**Finding the strain along [110] under uniaxial stress that gives Mg2SeS (P-4m2) the wanted uniaxial stress**

Using CHGNet 0.3.0 in the chgnet package, we look for the strain along [110] under uniaxial stress at which the uniaxial stress of Mg2SeS (P-4m2) equals 0.07 GPa to within 0.01 GPa. Keep in mind that calculations are available only at -1, -0.5, +0.5 and +1 %, so the answer has to be one of these settings.

Starting at -0.5 %, we find -0.04 GPa.

So far the result is too low. Recall that more stretching needs more tensile stress. Following that, we try +0.5 % next and obtain 0.07 GPa. This is within the tolerance, so the search stops here.